Screening crystals that contain sulfur for a target density

Among 13 crystals that contain sulfur, we look for one with a density of 6.8 g/cm³, within 0.1 g/cm³. The density is calculated with PBEsol in VASP 6.6.1 for one candidate after another.

The following table gives the mean atomic mass of all candidates, known before the search begins.

| candidate | structure | mean atomic mass (u) |
|---|---|---|
| Cu2S | antifluorite | 53.05 |
| Cd3Hg3Te3Se2S | Cm | 125.98 |
| ZnCd2S3 | Cmc2_1 | 64.40 |
| CuAgAs2S2 | Pmn2_1 | 64.23 |
| YAgTeS | R3m | 89.11 |
| Sc2CuAgS4 | I-42m | 48.70 |
| Zn3HgS4 | P3m1 | 65.62 |
| CdAu2SiS4 | I-42m | 82.83 |
| AlGaS3 | R-3 | 38.58 |
| Ag4GeSe2S2 | P-42_1m | 80.69 |
| Cu2HgSnS4 | I-42m | 71.83 |
| ZrHfS4 | P4/nbm | 66.33 |
| ZnSnPbS3 | I4mm | 81.24 |

For crystals that contain sulfur, earlier results suggest that mean atomic mass and density mostly rise together. A candidate with a higher mean atomic mass is therefore likely to have a higher density, and we choose accordingly.

The search opens with Cu2S. Its density is 6.4 g/cm³.

This is too low, so we turn to a crystal with a higher mean atomic mass: CuAgAs2S2, whose mean atomic mass is 64.23 u. It gives 5.2 g/cm³.

Contrary to the rule of thumb, CuAgAs2S2 took us further from the target. The mean atomic mass is evidently not the only factor, so we carry on. Since we are below the target, we choose a crystal with a higher mean atomic mass. YAgTeS, at 89.11 u, gives 6.3 g/cm³.

Too low, then, and so the next candidate should have a higher mean atomic mass. We take Cd3Hg3Te3Se2S (125.98 u) and find 6.8 g/cm³.

This is our crystal: Cd3Hg3Te3Se2S gives 6.8 g/cm³, which meets the target of 6.8 g/cm³. The search took four runs.